## A wanted shear modulus among crystals of three elements: search notes

Among 11 crystals of three elements, I want the one whose shear modulus comes to 93.47 GPa within 3.00 GPa. The shear modulus is calculated with r2SCAN in VASP, candidate by candidate.

From earlier calculations I already have the formation energy of each candidate:

```
candidate     structure  formation energy (eV/atom)
BaAlSn            P-6m2                       -0.57
ZrSiS4         I4_1/amd                       -1.19
HfNF       half-Heusler                       -2.71
SrCd2Bi2          P-3m1                       -0.50
AlIn3N4            P3m1                       -0.42
GaInN2             P3m1                       -0.32
Al6As5N            P31m                       -0.69
MgAl2O4          spinel                       -3.32
Sc3AlN            Pm-3m                       -1.22
MgVS2              C2/m                       -1.44
In2AsP              R3m                       -0.38
```

In earlier results for crystals of three elements, formation energies and shear moduli mostly move in opposite directions, a higher formation energy with a lower shear modulus. That guides which candidate I try.

I begin with MgVS2 and get 58.35 GPa. Below target, so I go to HfNF, with a lower formation energy of -2.71 eV/atom, and get 96.33 GPa. This is the crystal I was looking for, and the search ends after two runs.